## Finding the share of K replaced by Rb at which KNbO3 (R3m) attains a chosen lattice parameter c

I sought the share of K replaced by Rb at which the lattice parameter c of KNbO3 (R3m) reaches 6.9997 Å within 0.0080 Å, using HSE06 calculations in the unnamed plane-wave code. Calculations can be carried out only at the following settings: 0, 33.3, 66.7 and 100 %.

The first run, at 0 %, gave 6.9832 Å.

My first run, at an end of the range of settings, fell short of the target. With every remaining setting on one side of it, I continued with 33.3 % and obtained 7.0253 Å. Neither 0 % nor 33.3 % brought the result within the tolerance, although these adjacent settings bracket the target of 6.9997 Å. The best of the two is 0 %, at 6.9832 Å. By linear interpolation, the target would be met at approximately 13 %.